## Screening crystals of space group P3m1 for a chosen longitudinal speed of sound

Which of these 16 crystals of space group P3m1 has a longitudinal speed of sound of 5.11 km/s, within 0.10 km/s? To answer that, the candidates were calculated one at a time with PET-OMAD-S in UPET.

We already have the mean nearest-neighbour distance of each candidate from previous calculations. They are:

```
candidate   mean nearest-neighbour distance (Å)
Ga3Sb2As                                   2.55
AlGaIn4N6                                  2.04
GaAuPdSb                                   2.66
GeSn4C                                     2.41
MgZnCdTe3                                  2.71
Ti2NbW3N6                                  2.15
GaAlAs2                                    2.45
Zn3CdSeS3                                  2.37
NbW2CN2                                    2.16
AlGaIn4As6                                 2.56
AlGaIn2P4                                  2.41
AlIn2P3                                    2.45
MgCd3Te2S2                                 2.59
CaAlSiH                                    2.09
SiGe3Sn2                                   2.54
Si3Sn                                      2.42
```

Among crystals of space group P3m1, a larger mean nearest-neighbour distance has mostly gone with a lower longitudinal speed of sound in earlier results. I used that to guide the choice.

The search begins with GaAuPdSb. Its longitudinal speed of sound is 3.61 km/s. That is too low, so the next candidate should have a smaller mean nearest-neighbour distance: AlGaIn2P4, with a mean nearest-neighbour distance of 2.41 Å. It gives 5.36 km/s. Too high, so the next choice is a crystal whose mean nearest-neighbour distance is larger. That is GaAlAs2, at 2.45 Å, and it comes out at 5.07 km/s. That is close enough to 5.11 km/s, so the search stops with this crystal.